**Going through crystals of space group I-4 for one with the wanted effective electron mass**

Goal: find which of 13 crystals of space group I-4 has an effective electron mass of 2.049 mₑ, within 0.080 mₑ. We calculate the effective electron mass one candidate at a time with PBEsol in Quantum ESPRESSO. The table below gives the band gap of each candidate, taken from earlier calculations.

```
candidate   band gap (eV)
ScAl2InN4             2.5
Sc2AlGaN4             2.7
NaLaAu4O8             1.6
AlInCdSe4             1.4
SrCaAu4O8             1.6
Y2WSiO8               2.9
AlInHgSe4             0.9
ZrSnSe4               0.8
K2BaGeO4              2.8
HfTiS4                1.7
LiGePO4               3.0
MgAg2SiTe4            0.8
MgGa2GeN4             2.0
```

In earlier results for crystals of space group I-4, those with a larger band gap mostly showed a larger effective electron mass. So we lean on the band gap when choosing.

1. First candidate: ScAl2InN4, with an effective electron mass of 0.308 mₑ.
2. That falls short. Trying a larger band gap with LiGePO4 (3.0 eV) gives 3.850 mₑ.
3. A straight line through the last two results puts the target at a band gap of about 2.7 eV. Of those left, Sc2AlGaN4 (2.7 eV) is closest, and it gives 1.649 mₑ.
4. Drawing a straight line through the two latest points suggests a band gap near 2.8 eV. So next is K2BaGeO4 (2.8 eV): 0.437 mₑ.
5. Not what the rule of thumb predicted: K2BaGeO4 is further off. Band gap isn't everything here. On to the next. Since the value was too low, the next candidate needed a larger band gap. We took Y2WSiO8 (2.9 eV), which gave 2.050 mₑ.

So this crystal is the one the search was after. Done after five runs.